To find a crystal among 12 crystals with the spinel structure that contain oxygen with a minimum direct gap of 5.08 eV (within 0.20 eV), candidates were calculated one after another at the r2SCAN level using VASP. The crystal structures used in these calculations had previously been relaxed at the PBEsol level. The previously known mean atomic masses of the candidates are collected in the following table.

```
candidate  mean atomic mass (u)
MnAl2O4                   24.70
MgGa2O4                   32.54
CdAl2O4                   32.91
MnIn2O4                   49.80
MgIn2O4                   45.42
Mg2TiO4                   22.92
ZnAl2O4                   26.19
In2CdO4                   58.01
MgAl2O4                   20.32
MnGa2O4                   36.91
Sc2CdO4                   38.05
Mg2SiO4                   20.10
```

Since earlier results for crystals with the spinel structure that contain oxygen show that a higher mean atomic mass mostly goes with a smaller minimum direct gap, the candidates are chosen with this in mind. Calculated first, In2CdO4 has a minimum direct gap of 1.62 eV. The value lies below the target, and the next candidate, CdAl2O4, has a lower mean atomic mass of 32.91 u. It yields 3.41 eV. Being too low, this led us to a candidate with a lower mean atomic mass, namely MgAl2O4 (20.32 u), for which the calculation gives 6.14 eV. On a linear estimate from the two most recent results, the target corresponds to a mean atomic mass near 25.21 u. The closest remaining candidate is MnAl2O4, at 24.70 u. Its result is 3.24 eV. A linear estimate from the last two results places the target near a mean atomic mass of 21.92 u. The closest remaining candidate is Mg2TiO4, with 22.92 u. It gives 5.04 eV. The search therefore ends with this crystal, which is the one that was sought.